### Crystals that contain boron: selection by density

Which of 12 crystals that contain boron has a density of 3.1 g/cm³ within 0.2 g/cm³? Candidates calculated in turn with revPBE+D4 using VASP. Mean atomic mass of each candidate, already known:

```
candidate,structure,mean atomic mass (u)
BAs,zinc blende,42.87
BP,zinc blende,20.89
BN,P6_3/mmc,12.41
BAs,P4/mmm,42.87
ZrB2,P6/mmm,37.61
BN,wurtzite,12.41
HfB,rock salt,94.65
BN,zinc blende,12.41
MgB2,P6/mmm,15.31
BP,wurtzite,20.89
ZrB,rock salt,51.02
BN,R3m,12.41
```

The choice of candidates relies on earlier results for crystals that contain boron, in which a higher mean atomic mass has mostly come with a higher density. The first candidate, ZrB2, gives 6.3 g/cm³. Above target. The next candidate, BN (P6_3/mmc), has a lower mean atomic mass of 12.41 u and returns 2.5 g/cm³. Linear estimate: mean atomic mass about 16.39 u. Closest remaining candidate MgB2 (15.31 u): 2.8 g/cm³. Below target, so higher mean atomic mass next: BP (zinc blende), mean atomic mass 20.89 u, gives 3.1 g/cm³. That meets the target of 3.1 g/cm³, so this crystal is the one looked for. Stopped after four runs.